The mean nearest-neighbour distance of Y2AgO4 (I4/mmm) depends on the pressure. The aim is a value of 2.1478 Å, within 0.0030 Å. The runs use PET-OMAD-S in UPET. Calculations are available only at 0, 4, 8 and 16 GPa.

Run 1 is at 4 GPa and gives 2.1424 Å. A result that is too low calls for a change of setting. The change is chosen because pressure usually brings the atoms closer together. 0 GPa is taken next. It yields 2.1568 Å. 0 GPa and 4 GPa are neighbouring settings. The target of 2.1478 Å lies between their results. Neither result is within the tolerance. The closer one is 4 GPa, with 2.1424 Å. A straight line between the two results reaches the target at about 2.5 GPa.